# Setting the lattice parameter a of SrLa2SnO6 (P2_1/c) through adjustment of the pressure

For SrLa2SnO6 (P2_1/c), the pressure is sought at which the lattice parameter a equals 8.8932 Å within 0.0200 Å. The search uses SevenNet-0 as implemented in SevenNet. Only the settings 0, 1.5, 3 and 6 GPa are available for these runs.

Starting at 0 GPa yields 9.3230 Å.
The value so far is too high. Since pressure usually shortens the lattice parameters, the next setting lies on the side this indicates, and 3 GPa gives 9.0843 Å.
Fitting a straight line to the last two results puts the target at roughly 5.4 GPa. The closest setting that can be used is 6 GPa, and it gives 8.8809 Å.
This falls within tolerance, so the search is complete after three runs.